## Tuning the volume per atom of ZrSe2 (Pca2_1) by share of Zr replaced by Hf

The goal is a volume per atom of 22.30 Å³ for ZrSe2 (Pca2_1), within 0.02 Å³. We vary the share of Zr replaced by Hf and calculate with PET-OMAD-S in UPET 0.3.1. Calculations are available only at 0, 25, 50, 75 and 100 %.

The first run, at 25 %, gives 22.37 Å³. The result is too high. To find the direction, we run at 0 % and obtain 22.45 Å³. A linear estimate from the last two runs gives about 47 %. We run at 50 %, the closest setting, and obtain 22.29 Å³. It matches the target of 22.30 Å³ within the tolerance. No further runs are needed.